The task is to find the share of N replaced by C at which ZrN (rock salt) has a lattice parameter a of 4.5965 Å, to within 0.0060 Å, using calculations with PBEsol in VASP. Keep in mind that runs are available only at 0, 25, 50, 75 and 100 %, so the answer has to be one of these values.

As a starting point we take 50 %, and the result is 4.6136 Å. This is too high, and from a single run we cannot tell which way to go, so we make a second run at 0 %. It gives 4.5547 Å. The linear estimate based on the last two runs is about 35 %. Since 25 % is the nearest setting we have, we run there and find 4.5837 Å. At this point the search stops without success: the settings 25 % and 50 % are adjacent, their results bracket the target of 4.5965 Å, and both lie outside the tolerance. The nearest result belongs to 25 % and is 4.5837 Å. A straight line through the two points crosses the target near 36 %.

Taken together, the calculations above make up the following list of runs, given in chronological order.

| share replaced (%) | a (Å) |
|---|---|
| 50 | 4.6136 |
| 0 | 4.5547 |
| 25 | 4.5837 |